**Finding a crystal with a target band gap among crystals that contain lanthanum**

We searched 13 crystals that contain lanthanum for one with a band gap of 2.263 eV, to within 0.100 eV. Candidates were calculated one after the other with LDA in VASP 6.6.1. From earlier calculations, the mean nearest-neighbour distance of each candidate is known. We list these values here.

| candidate | structure | mean nearest-neighbour distance (Å) |
|---|---|---|
| La2AlBiO6 | C2/m | 2.0421 |
| RbLaO2 | R-3m | 2.5509 |
| LaScNb2O8 | C2 | 1.9495 |
| LaEuGe4 | P6/mmm | 2.7359 |
| LaSc3 | Cu3Au type | 3.2797 |
| LaAgSeO | P3m1 | 2.3983 |
| LaNi2Ge2 | I4/mmm | 2.5138 |
| BaLaTi2O6 | Fm-3m | 2.1191 |
| La2HfPbO6 | P2_1/c | 2.1543 |
| LaAlO3 | P-6m2 | 2.0684 |
| LaYCu2O4 | P2/m | 1.9117 |
| La2YAlO6 | C2/m | 2.0254 |
| La2AlRuS6 | P4/mmm | 2.4741 |

For crystals that contain lanthanum, earlier results indicate that the band gap is mostly smaller where the mean nearest-neighbour distance is larger. The choice of candidates follows this trend.

For the first candidate, BaLaTi2O6, the calculation yields a band gap of 0.000 eV.

The value lies below the target. A crystal with a smaller mean nearest-neighbour distance is therefore next: LaYCu2O4, whose mean nearest-neighbour distance is 1.9117 Å. It gives 2.200 eV.

This crystal is the one we were looking for, and the search ends here.